Locating the biaxial strain in the (001) plane at which B2SbAs (P-4m2) reaches a target minimum direct gap

Target: a minimum direct gap of 0.72 eV for B2SbAs (P-4m2), within 0.01 eV. Variable: biaxial strain in the (001) plane. Method: PBE in GPAW 26.7.0. The available settings are limited to -2, -1, 0, +1 and +2 %.

At 0 % the result is 0.92 eV.

Too high. With one run the direction is unknown, so a second run is made at -1 %: 0.96 eV.

Moving the other way, to +1 %, gives 0.88 eV.

The step was in the right direction but too small. At +2 %, further along, the result is 0.72 eV.

This meets the target of 0.72 eV within tolerance, so no further runs are needed.